The goal is a band gap of 1.131 eV, within 0.060 eV, among 11 crystals that contain arsenic. The candidates are calculated one by one with r2SCAN in GPAW 26.7.0. Below, each candidate is shown with its mean atomic mass, known beforehand.

```
candidate   structure  mean atomic mass (u)
VMoAs2           P3m1                 74.18
AlGa2SbAs2      I-4m2                 73.01
Y2Mg3As4        P-43m                 61.16
In3As2P          C222                 87.55
CaSbAsO6         P312                 36.97
AlGa7As8           Pm                 69.65
CdSn2As2         R-3m                 99.93
Ga5InSbAs5       P3m1                 79.98
Al4Sb2AsP          Cm                 57.17
GaIn4As5          I-4                 90.36
OsAs2            Pnnm                113.36
```

The choice is guided by a pattern seen in earlier results for crystals that contain arsenic: a higher mean atomic mass mostly comes with a smaller band gap.

1. For GaIn4As5, the first candidate, the calculation yields 0.217 eV.
2. Below target. A candidate with a lower mean atomic mass is taken: AlGa2SbAs2, mean atomic mass = 73.01 u, giving 0.755 eV.
3. Fitting a straight line through the two most recent results gives a mean atomic mass of about 60.88 u, and the nearest remaining candidate, Y2Mg3As4 at 61.16 u, yields 1.614 eV.
4. A straight line through the last two results puts the target at a mean atomic mass of about 67.82 u. Of the remaining candidates, AlGa7As8 comes nearest with 69.65 u, and it gives 1.112 eV.

This is the crystal we were looking for, so the search ends here, after four runs.